Task: find the biaxial strain in the (010) plane at which the volume per atom of Cd4TeS3 (Amm2) reaches 28.653 Å³, within 0.060 Å³. Calculations with PBE in VASP 6.6.1. Runs are available only at 0, +1, +2 and +3 %.

The first calculation, at +3 %, gives 29.422 Å³. Because stretching a crystal usually gives it more volume, a value that is too high calls for a step toward +2 %. Run at +2 %: 29.088 Å³. A line through the last two results gives about +0.7 %. Nearest setting is +1 %, result 28.766 Å³. Still short of the target. Further on at 0 % gives 28.456 Å³. Between 0 % and +1 %, which are neighbours among the available settings, the result passes 28.653 Å³, but neither run is within tolerance. Best available: +1 %, 28.766 Å³. Estimated crossing by linear interpolation: about +0.6 %.